This entry records a search for the biaxial strain in the (100) plane at which TiNbSi2Ge2 (C2) has an in-plane stress of -6.05 GPa, to within 0.50 GPa. All runs use PET-MAD-S 1.6 in UPET. Calculations could be carried out only at the following settings: -1.6, -0.8, +0.8 and +1.6 %.

Starting at +1.6 %, the calculation yielded 4.98 GPa.

Given that more stretching needs more tensile stress, a value that is too high indicates on which side the next setting should lie. Accordingly, +0.8 % was chosen and gave 2.57 GPa.

The last two results, joined by a straight line, indicate roughly -2.06 %. At -1.6 %, the closest setting, the result was -5.81 GPa.

The target is thus met within the tolerance, and the search concludes.